We want the biaxial strain in the (111) plane that brings the density of CaTi4Cu3O12 (Im-3) to 5.057 g/cm³, give or take 0.009 g/cm³. Calculations with PBEsol, run in VASP, are used to find it. For reference, the available settings are -1.5, -0.75, 0, +0.75 and +1.5 %, and no others.

A first calculation at 0 % comes out at 5.094 g/cm³.

+0.75 % was chosen next because stretching a crystal usually lowers its density and the last value was too high. It comes out at 5.052 g/cm³. That is within the tolerance of the target, so the search stops here after two runs.